The aim is to find the pressure at which LiNbO3 (R-3c) has a band gap of 5.089 eV, within 0.007 eV. Each run is a GLLB-SC calculation in GPAW. Relaxation of the structures was done earlier, using PBEsol. The search is limited to the settings 0, 1.5, 3, 4.5 and 6 GPa, since runs are possible there and nowhere else.

A first run at 3 GPa gives 5.020 eV. Too low so far. To learn the direction, a second run is made at 4.5 GPa, giving 5.059 eV. By a linear estimate from the last two runs, the target lies at about 5.7 GPa. The next run uses the nearest setting, 6 GPa, and gives 5.086 eV. This is within the tolerance. The search is complete.